## Target band gap search across crystals that contain calcium

We search 13 crystals that contain calcium for one with a band gap of 3.36 eV, give or take 0.10 eV, running LDA in SIESTA for one candidate at a time. The structures come from an earlier relaxation with PBEsol, a different method from the one used here.

Each candidate comes with a known mean atomic mass, as follows:

```
candidate           mean atomic mass (u)
Ca3Cu3SbAsP (P-6)                  59.84
Ca5As3H (P6_3/mcm)                 47.35
Ca3MgO4 (Pm-3m)                    26.07
BaCaZr2O6 (P4/mmm)                 45.59
CaSnB2O6 (R-3)                     27.64
CaMgS2 (Fd-3m)                     32.13
CaCdS2O8 (Amm2)                    28.72
CaZrAl2O6 (Imm2)                   28.13
Ca3Zn2O5 (R-3m)                    33.10
Ba2CaTi3O9 (Cmmm)                  40.16
CaMoSnO6 (P312)                    38.97
Ca2ZrGeO6 (Amm2)                   34.00
CaAl2Si2 (P-3m1)                   30.04
```

Earlier results for crystals that contain calcium show that those with a higher mean atomic mass mostly have a smaller band gap. This guides the choice of candidates.

First candidate: CaZrAl2O6. Its band gap comes out at 3.55 eV. That is too high, so we move to a crystal with a higher mean atomic mass: CaAl2Si2, at 30.04 u. It gives 0.00 eV. Since the value is too low, we try CaCdS2O8, which has a lower mean atomic mass (28.72 u). Result: 3.33 eV. This crystal is the one the search looks for, so it stops here.